We look for the strain along [010] under uniaxial stress that brings the volume per atom of TiAl2 (Cmmm) to 15.71 Å³, with a tolerance of 0.01 Å³. Each run uses PET-OMAD-S in UPET. Only the settings -1, 0, +1 and +2 % are available for runs.

A first calculation at 0 % gives 15.55 Å³. So far the result is too low. We know that stretching a crystal usually gives it more volume. This tells us which side to search, and the next run uses +1 %, which gives 15.63 Å³. A straight line through the two latest points meets the target at roughly +2.0 %. At +2 %, the nearest setting, the result is 15.71 Å³. This lies within the tolerance, so the search stops.